Matching a wanted Fermi velocity within crystals that contain bismuth

Among 8 crystals that contain bismuth, we search for one whose Fermi velocity is 12.9 ×10⁵ m/s within 0.1 ×10⁵ m/s. The candidates are calculated one by one with PBE, using FLEUR MaX-R8.1. Structural relaxation was done beforehand with r2SCAN. For every candidate we already know the mean atomic mass, as listed below.

```
candidate              mean atomic mass (u)
InAuBi (half-Heusler)                 173.6
InAgBi (Imm2)                         143.9
Zn3Bi (I4/mmm)                        101.3
GaInBi2 (P4/mmm)                      150.6
InAuPdBi (F-43m)                      156.8
AuBiTeSe (R3m)                        153.1
Zn2BiBr (R-3m)                        104.9
AuHg2Bi (F-43m)                       201.8
```

In crystals that contain bismuth, as earlier results show, the Fermi velocity mostly decreases as the mean atomic mass becomes higher. This served as our guide in the search. First we calculate InAgBi and obtain 9.3 ×10⁵ m/s. Since the value is too low, the next choice is Zn3Bi, with a lower mean atomic mass of 101.3 u. Its result is 12.9 ×10⁵ m/s. That matches the target of 12.9 ×10⁵ m/s, and the search stops after two runs.